## Tuning the mean nearest-neighbour distance of AlP (wurtzite) by biaxial strain in the (0001) plane

The task is to find the biaxial strain in the (0001) plane at which AlP (wurtzite) has a mean nearest-neighbour distance of 2.377 Å, to within 0.001 Å. The calculations use PBE in SIESTA 5.4.2. The calculations can be set up for the following settings and no others: -1, 0, +1 and +2 %.

The first run, at 0 %, gives 2.393 Å. So far the result is too high. We know that stretching a crystal usually moves its atoms apart. This points to -1 % as the next setting, which gives 2.378 Å. The value is close enough to the target, so the search ends after two runs.